**Screening crystals of space group Cm that contain arsenic for a target band gap**

Among 14 crystals of space group Cm that contain arsenic, one with a band gap of 1.179 eV, within 0.050 eV, is sought. Each candidate gets its own HSE06@PBE calculation in GPAW. Before these runs, all structures were relaxed using r2SCAN. Each candidate is listed with its mean atomic mass, which is already known.

```
candidate       mean atomic mass (u)
Li2AsPS6                          31
Al4Ga2Sb5As                       78
AlGa3As2P2                        56
AlGaIn3As3P2                      73
Ga3InAs2P2                        67
Al5GaSbAs3P2                      51
Al2InSb2As                        81
Ga5As4P                           68
B3AsP2                            28
Al2InAsP2                         51
AlGa5As6                          69
Cs4Bi2AsCl3                      113
Al12SbAs2P9                       36
Al3GaIn2Sb2As4                    77
```

Guide for the choice: in earlier results for crystals of space group Cm that contain arsenic, mean atomic mass and band gap mostly move in opposite directions, a higher mean atomic mass with a smaller band gap.

The search begins with AlGa3As2P2, whose band gap is 2.017 eV.

The value lies above the target. A higher mean atomic mass is called for, and Al2InSb2As, at 81 u, gives 1.179 eV.

That matches the target of 1.179 eV within the tolerance. Search done after two runs.